This search asks at which share of Sc replaced by Y the longitudinal speed of sound of Sc2InN3 (Pmmm) reaches 7.60 km/s, within 0.04 km/s. PBEsol calculations in VASP answer it. A run is possible at 25, 50, 75 and 100 %, and at no setting in between or beyond.

The search begins at 75 %, which gives 7.10 km/s.
Too low, but one run leaves the direction unknown. We therefore run at 50 %, which yields 7.29 km/s.
A linear estimate from the last two runs puts the target near 9 %. We run at 25 %, the closest setting available, and obtain 7.60 km/s.
The target, 7.60 km/s, is reached within the tolerance, and the search stops.